## Finding the strain along [100] under uniaxial stress at which Ba2NbGaO6 (P4/mmm) reaches a target volume per atom

Which strain along [100] under uniaxial stress gives Ba2NbGaO6 (P4/mmm) a volume per atom of 13.11 Å³, to within 0.01 Å³? This is determined by calculations with PBEsol in Quantum ESPRESSO. Calculations are limited to -2.4, -1.6, -0.8 and 0 %.

A first calculation at -0.8 % yields 13.06 Å³.

The search moves to 0 %, because the value is too low and stretching a crystal usually gives it more volume. At 0 % the result is 13.11 Å³.

This matches the target within tolerance. Two runs in total.